Problem: at which share of Sn replaced by Ge does the lattice parameter a of SnO2 (rutile) reach 4.705 Å, within 0.020 Å? We answer this with PBEsol calculations in VASP. Calculations are available only at the following settings: 0, 25, 50, 75 and 100 %.

Starting at 75 %, the calculation yields 4.522 Å. One run cannot show whether to increase or decrease the setting, and the value is too low. At 50 % we obtain 4.616 Å. The linear estimate from the last two runs is about 26 %. Taking the nearest setting, 25 %, we find 4.694 Å. Since this result is within the tolerance of the target, no further run is needed.